The aim here is to find, among 11 crystals that contain cobalt, one with a net spin moment per atom of 0.34 μB to within 0.07 μB. Each candidate gets its own LAK calculation in VASP 6.6.1, one after the other.

Here is the volume per atom of every candidate, as found in earlier calculations.

```
candidate   structure  volume per atom (Å³)
NbAlCo2       Heusler                 13.66
CoNi3      Cu3Au type                 11.21
MnCo2Si       Heusler                 11.30
Co2NiIr          P3m1                 12.51
CoNi2Pt          C2/m                 12.72
NbCo2Pt       Heusler                 14.60
NbCo2Ir       Heusler                 14.29
Fe3Co2Pt       P4/mmm                 12.92
FeCo3      Cu3Au type                 11.78
Ba2CoMoO6       Fm-3m                 13.52
InCoF4          P-43m                 17.31
```

For crystals that contain cobalt, past results suggest that a smaller net spin moment per atom usually comes with a larger volume per atom. We pick candidates with that in mind. The first candidate is MnCo2Si, and it gives 1.25 μB. The value is too high, so we went for NbAlCo2, which has a larger volume per atom of 13.66 Å³. It gives 0.50 μB. Drawing a straight line through the two latest results, the target should sit at a volume per atom of roughly 14.16 Å³. Among those left, NbCo2Ir is nearest at 14.29 Å³. Its result is 1.16 μB. The result for NbCo2Ir moved away from the target, against the rule of thumb, so the volume per atom is not all that matters. We carry on with the search. To bring the value down to the target, we chose a crystal with a larger volume per atom, namely InCoF4 at 17.31 Å³. The result is 0.38 μB. With that, we have found the crystal we wanted, and no further candidates need checking.